PET-OMAD-S+D3(BJ) calculations in UPET locate the pressure that gives Hf3GeO8 (Pmm2) a density of 10.194 g/cm³, within 0.030 g/cm³. The setup permits calculations at 0, 3, 6 and 12 GPa and at no other settings.

At 6 GPa, the first run yields 9.928 g/cm³. The current result is too low, and pressure raises the density. The search therefore tries 12 GPa next and obtains 10.201 g/cm³. That result meets the tolerance, and the search ends after two runs.